### Locating the share of Cd replaced by Hg that yields a desired mean nearest-neighbour distance for Cd4Te3Se (Cm)

For Cd4Te3Se (Cm), we vary the share of Cd replaced by Hg until the mean nearest-neighbour distance matches 2.8053 Å to within 0.0010 Å, calculated with PBE in VASP 6.6.1. Calculations are available only at 0, 25, 50, 75 and 100 %.

The search begins at 25 %, with a result of 2.7872 Å. This is too low, and one run does not show which direction raises it. A second run at 50 % gives 2.7885 Å. The result moved toward the target without reaching it. A run further on, at 75 %, returns 2.8018 Å. Right direction, insufficient step: we continue to 100 % and obtain 2.8054 Å. No further adjustment is required, as this result meets the tolerance.